**Selecting a crystal with a set band gap from crystals that contain yttrium**

Which of 12 crystals that contain yttrium has a band gap of 2.71 eV, within 0.20 eV? Candidates are calculated one at a time with LDA (VWN) in FLEUR MaX-R8.1. Crystal structures come from a prior relaxation with r2SCAN. The following table gives the mean atomic mass of every candidate, known in advance.

| candidate | structure | mean atomic mass (u) |
|---|---|---|
| YNiC2 | Amm2 | 42.9 |
| YScGaN3 | Imm2 | 40.9 |
| LaYP2 | P4/mmm | 72.4 |
| YTlS2 | R-3m | 89.4 |
| Na2LaYO4 | C2/m | 42.2 |
| YIr | CsCl type | 140.6 |
| LuYO3 | P3m1 | 62.4 |
| Y2O3 | P-3m1 | 45.2 |
| LaYN2 | P4/mmm | 64.0 |
| YAlO3 | cubic perovskite | 32.8 |
| YScIn2N4 | P3m1 | 52.4 |
| LuYTl6 | P4/mmm | 186.3 |

For crystals that contain yttrium, the band gap is mostly smaller where the mean atomic mass is higher, according to earlier results. The next candidate is chosen on this basis.

First, YScGaN3 is calculated. Its band gap is 0.82 eV. Too low. A candidate with a lower mean atomic mass is next, YAlO3 (32.8 u), which gives 2.79 eV. YAlO3 meets the target with 2.79 eV.